I wanted to find out which of 12 crystals of two elements had a minimum direct gap of 0.885 eV, within 0.100 eV. The candidates were calculated one at a time with PBE+SOC in SIESTA. The crystal structures used here had been relaxed beforehand with PBEsol. The following table lists the candidates with their mean atomic mass, which did not need to be calculated.

\begin{tabular}{lr}
\hline
candidate & mean atomic mass (u) \\
\hline
K3Sb (Fm-3m) & 59.76 \\
Si7Sn (Cm) & 39.41 \\
Si7Ge (Cm) & 33.65 \\
KF (rock salt) & 29.05 \\
Na2O (antifluorite) & 20.66 \\
SiC (wurtzite) & 20.05 \\
TlF (rock salt) & 111.69 \\
Li3Sb (Fm-3m) & 35.65 \\
Li2Se (antifluorite) & 30.95 \\
SnC (wurtzite) & 65.36 \\
GaAs (zinc blende) & 72.32 \\
Rb2O (antifluorite) & 62.31 \\
\hline
\end{tabular}

Among crystals of two elements, a higher mean atomic mass had mostly come with a smaller minimum direct gap in earlier results, so this trend was followed when picking candidates.

The first candidate was Si7Sn, with a calculated minimum direct gap of 0.532 eV.

Because the result was too low, the search turned to a lower mean atomic mass. Si7Ge, with a mean atomic mass of 33.65 u, gave 0.875 eV.

This matched the target of 0.885 eV, and the search was stopped.